A target formation energy among crystals of space group P-42m

The goal is to find, among 8 crystals of space group P-42m, a crystal whose formation energy is −1.0295 eV/atom to within 0.0400 eV/atom. The formation energy was computed with PET-OMAD-S+D3(BJ) in UPET 0.3.1, candidate by candidate.

Earlier calculations give the following volume per atom for the candidates:

| candidate | volume per atom (Å³) |
|---|---|
| ZnGa2S4 | 19.49 |
| YScAl2N4 | 12.79 |
| In4SbAs2P | 28.08 |
| YAl2GaN4 | 12.16 |
| Sc2GaInN4 | 13.49 |
| AlGa2BP4 | 17.30 |
| Al4SbAs2P | 23.01 |
| AlGaB2P4 | 15.18 |

What helps here is that, in earlier results for crystals of space group P-42m, a larger volume per atom has mostly come with a higher formation energy. So the volume per atom can guide which one to check. First up: AlGaB2P4, with a formation energy of −0.2290 eV/atom. That's too high, so next is a crystal with a smaller volume per atom: YAl2GaN4, at 12.16 Å³. It gives −1.1900 eV/atom. From the last two results, a linear estimate gives a volume per atom of about 12.66 Å³. Of the remaining crystals, YScAl2N4 is nearest with 12.79 Å³. Its result is −1.4722 eV/atom. YScAl2N4 went in the opposite direction to what the volume per atom suggested, so the volume per atom is only a rough guide. Since the result is below the target, I picked a crystal with a larger volume per atom, Sc2GaInN4 with 13.49 Å³, and got −1.0372 eV/atom. This crystal fits −1.0295 eV/atom, which means the search is over after four runs.